On the dependence of the volume per atom of HfSiO4 (I4_1/amd) on biaxial strain in the (001) plane

At which biaxial strain in the (001) plane does the volume per atom of HfSiO4 (I4_1/amd) reach 11.075 Å³, within 0.020 Å³? Calculations with r2SCAN in the unnamed code are used to answer this. Calculations are available at 0, +1, +2 and +3 % and at no other settings.

The search opens with a run at 0 %, which gives 10.779 Å³. It is known that stretching a crystal usually gives it more volume. Given a value that is too low, the search turns to +2 %, where the result is 11.086 Å³. That is close enough to the target of 11.075 Å³, so no further run is needed. If the runs are interpolated, the setting for exactly 11.075 Å³ comes out at about +1.93 %.